### Searching crystals of three elements for a crystal with a given electronic permittivity

Our aim is a crystal with an electronic permittivity of 5.665, within 0.200, among 11 crystals of three elements. We calculate candidates one after the other with r2SCAN in the unnamed plane-wave code. The following table collects the minimum direct gap of the candidates from earlier calculations.

| candidate | structure | minimum direct gap (eV) |
|---|---|---|
| AlBN2 | Pmc2_1 | 5.2 |
| Cs4Au6S5 | P31m | 2.6 |
| Na3CuI4 | P-43m | 2.6 |
| ThRb2F6 | P-62m | 7.2 |
| ZrSi7C8 | Pm | 2.2 |
| GaAlN2 | R-3m | 3.6 |
| Mg3ZnTe4 | P-43m | 2.4 |
| YAlO3 | R-3c | 5.7 |
| ZrSi5N8 | R-3m | 2.2 |
| MgAs2O6 | C2/m | 3.5 |
| PbTiO3 | cubic perovskite | 1.9 |

Among crystals of three elements, a larger minimum direct gap mostly goes with a lower electronic permittivity, according to earlier results. The search uses this to pick candidates.

We start with MgAs2O6, which gives 3.183.

We are below the target and move to a smaller minimum direct gap: PbTiO3, at 1.9 eV, yields 7.586.

To bring the value down, we take Cs4Au6S5, a crystal with a larger minimum direct gap of 2.6 eV. The result is 4.137.

To bring the value up, we take ZrSi7C8, a crystal with a smaller minimum direct gap of 2.2 eV. The result is 8.128.

The linear estimate through the last two points is a minimum direct gap of 2.4 eV. The nearest candidate still open is Mg3ZnTe4, with 2.4 eV. The result is 5.566.

This crystal meets the criterion, and the search closes.